### MgZnO2 (P3m1): steering its lattice parameter c with the pressure

At which pressure does the lattice parameter c of MgZnO2 (P3m1) reach 5.1593 Å, to within 0.0080 Å? Calculations with MACE-MPA-0 in MACE 0.3.16 answer the question. The available runs cover 0, 2.5, 5 and 10 GPa and nothing in between.

A first run at 10 GPa returns 5.0809 Å.
The value so far is too low. Since pressure usually shortens the lattice parameters, the next setting to try is 5 GPa, which gives 5.1595 Å.
This result falls inside the tolerance, and the search stops here.